**Band gap of Mo2Te3Se (P3m1) as a function of strain along [0001] under uniaxial stress**

rev-vdW-DF2 calculations in Quantum ESPRESSO 7.5 locate the strain along [0001] under uniaxial stress that gives Mo2Te3Se (P3m1) a band gap of 0.52 eV, within 0.01 eV. The setup permits calculations at -3, -2, -1 and 0 % and at no other settings.

The first run, at 0 %, gives 0.58 eV.
The search opens at the extreme end of the range, and the result there is too high. That leaves settings on one side only. We run -1 % next and obtain 0.52 eV.
This meets the target: -1 % gives 0.52 eV, after two runs.